### Screening crystals that contain molybdenum for a target maximum atomic spin moment

Among 8 crystals that contain molybdenum, we searched for one with a maximum atomic spin moment of 2.6 μB, within 0.1 μB, calculating one candidate at a time with FLEUR at the LDA level. All calculations were carried out on structures that had been relaxed beforehand using r2SCAN. Table entries below give the density of states near the Fermi level of each candidate as known from earlier calculations.

| candidate | DOS within 0.2 eV of the Fermi level (states/eV per atom) |
|---|---|
| Ba2FeMoO6 (Fm-3m) | 0.196 |
| NbCo6Mo (P4/mmm) | 1.205 |
| Ba2MnMoO6 (Fm-3m) | 0.285 |
| Ba2CoMoO6 (Fm-3m) | 0.450 |
| CoIrMo2 (P3m1) | 1.012 |
| CoPtMo2 (P3m1) | 1.054 |
| CoMo (CsCl type) | 2.047 |
| CoNiMo2 (P3m1) | 1.066 |

In earlier results for crystals that contain molybdenum, crystals with a higher density of states near the Fermi level mostly had a smaller maximum atomic spin moment, which guides the selection here.

1. A first calculation for CoMo gives 1.2 μB.
2. Being too low, this led us to a candidate with a lower density of states near the Fermi level, namely NbCo6Mo (1.205 states/eV per atom), for which the calculation gives 0.8 μB.
3. Contrary to the rule of thumb, the result for NbCo6Mo moved away from the target, which shows that the density of states near the Fermi level alone does not determine the outcome. As the result is too low, Ba2CoMoO6 was taken next because of its lower density of states near the Fermi level, 0.450 states/eV per atom, and it gives 2.6 μB.

As this value agrees with 2.6 μB within the tolerance, this is the crystal sought, and the search ends here.